## Crystals of space group R3: search for a set band gap

Which of 16 crystals of space group R3 had a band gap of 4.641 eV, to within 0.200 eV, was determined by calculating one candidate at a time with HSE06@PBE in GPAW. Before these calculations, all structures had been relaxed using r2SCAN.

For all candidates, the mean atomic mass had been known in advance:

```
candidate,mean atomic mass (u)
LuAl2InO6,43.97
YAlIn2O6,44.15
Si3Sn3N8,39.46
Hg2Ge2N3Cl3,69.48
In5BN6,55.75
MgCdWGeO6,48.92
CaCdSn2O6,48.59
MgHfZnSnO6,48.29
Cd2Ge2N3Cl3,51.85
Si5Ge7,54.07
CsKSnH6O6,26.18
ZnCdSi2O6,33.00
CsCdAs3O6,51.46
Al2Hg3S6,77.10
CsKHfH6O6,30.17
La2LuInO6,66.36
```

In earlier results for crystals of space group R3, those with a higher mean atomic mass had mostly shown a smaller band gap. The candidates were selected on this basis. Calculation began with Si5Ge7, whose band gap came out at 0.823 eV. This was too low, so a crystal with a lower mean atomic mass came next: CsKSnH6O6, with 26.18 u. It gave 5.437 eV. The linear estimate from the last two results pointed to a mean atomic mass of about 30.99 u, and CsKHfH6O6, whose mean atomic mass was 30.17 u, came closest of the remaining crystals. It gave 6.607 eV. Against the rule of thumb, the result for CsKHfH6O6 lay further from the target than before. The mean atomic mass thus did not account for everything, and the search proceeded. A result that high called for a higher mean atomic mass. The next candidate, YAlIn2O6, with a mean atomic mass of 44.15 u, gave 3.899 eV. A linear estimate from the last two results placed the target near a mean atomic mass of 40.32 u. The closest remaining candidate was Si3Sn3N8, at 39.46 u, which gave 2.789 eV. Si3Sn3N8 did not follow the expected trend. Its result lay further from the target, showing that more than the mean atomic mass mattered, and the search continued from there. Since the value was below the target, the search moved to a lower mean atomic mass with ZnCdSi2O6, at 33.00 u, which gave 4.733 eV. With this result, the crystal that had been sought was found after six runs.